The lattice parameter c of LaFeAsO (P4/nmm) should reach 7.8070 Å, within 0.0300 Å. The pressure needed for this is found from PBEsol calculations in SIESTA. Calculations are available only at the following settings: 0, 4, 8, 12 and 16 GPa.

At 8 GPa, the first run yields 8.0960 Å. The result is too high, and because pressure usually shortens the lattice parameters, the next setting is 12 GPa. It yields 7.9515 Å. A linear estimate from the last two runs points to about 16.0 GPa. The closest setting available is 16 GPa, which gives 7.8199 Å. With this value inside the tolerance, the search is complete after three runs.